Search among 10 crystals that contain aluminium for one with a minimum direct gap of 1.839 eV, with a tolerance of 0.200 eV. The minimum direct gap of each candidate is calculated in turn, with QSGW in VASP 6.6.1. For the structures, a prior r2SCAN relaxation was used.

Already available for every candidate is the mean atomic mass, listed here.

| candidate | mean atomic mass (u) |
|---|---|
| Sr2TaAlO6 (Fm-3m) | 47.9 |
| TiAl2Ru (F-43m) | 50.7 |
| LiAlS2 (I-42d) | 24.5 |
| HfAl2Ru (F-43m) | 83.4 |
| GaAlAs2 (P3m1) | 61.6 |
| LaAlO3 (R-3c) | 42.8 |
| La2ScAlO6 (R-3) | 44.6 |
| Ba2TaAlO6 (Fm-3m) | 57.9 |
| La2AlGaO6 (R-3) | 47.1 |
| AlInAs2 (P3m1) | 72.9 |

Among crystals that contain aluminium, a higher mean atomic mass has mostly gone with a smaller minimum direct gap in earlier results, so the choice is made with that in mind.

Starting with GaAlAs2, the result is 2.104 eV. The result lies above the target, so the search moves to a higher mean atomic mass. AlInAs2, at 72.9 u, gives 1.731 eV. Found it. This crystal meets the tolerance after two runs.